Tuning the electron affinity of HgS (zinc blende) by thickness of a film with (110) faces

To find out which thickness of a film with (110) faces brought the electron affinity of HgS (zinc blende) to 5.41 eV (within 0.05 eV), I did a series of calculations in GPAW 26.7.0 with PBEsol+D3(BJ). Before these runs, the structures had already been relaxed with r2SCAN. Only the settings 4.2, 10.4, 16.6 and 22.9 Å were available for runs, so I could not check anything in between.

At 10.4 Å, the first result was 5.04 eV.
This was too low. With only one result I could not tell which way to move, so the second run was at 4.2 Å, giving 4.37 eV.
The step had been in the wrong direction, so I turned around and ran 22.9 Å on the other side. That gave 5.41 eV.
With that run inside the tolerance, the search was complete after three runs.

The table below lists every run from above, in the order it was made.

```
thickness (Å),electron affinity (eV)
10.4,5.04
4.2,4.37
22.9,5.41
```